Which of 13 crystals that contain magnesium has a Young's modulus of 118.8 GPa, within 4.0 GPa? The Young's modulus is calculated with PBE+D3(BJ) in VASP, one candidate at a time.

The mean nearest-neighbour distance of every candidate is already known from earlier calculations. The table lists these values.

| candidate | structure | mean nearest-neighbour distance (Å) |
|---|---|---|
| Mg4I7Br | P3m1 | 2.84 |
| LiMgF3 | cubic perovskite | 2.10 |
| MgSnS2 | I4mm | 2.51 |
| MgBr2 | R-3m | 2.67 |
| MgCl2 | P-4m2 | 2.35 |
| Mg2BrCl3 | Cm | 2.53 |
| MgCd2Cl6 | P-31m | 2.55 |
| NaMgF3 | cubic perovskite | 2.12 |
| Mg2CdCl6 | P-31m | 2.53 |
| Mg4I5Br3 | Cm | 2.78 |
| KMgF3 | cubic perovskite | 2.17 |
| Mg2PBr | R3m | 2.48 |
| Mg2AsBr | R3m | 2.55 |

For crystals that contain magnesium, earlier results link mean nearest-neighbour distance and Young's modulus: where the mean nearest-neighbour distance is larger, the Young's modulus is mostly lower. This trend guides the choice.

First comes Mg4I7Br, whose Young's modulus is 26.2 GPa. This is too low, so the next candidate has a smaller mean nearest-neighbour distance: KMgF3, at 2.17 Å. It gives 116.8 GPa. The match is within the tolerance, so the search over crystals is complete.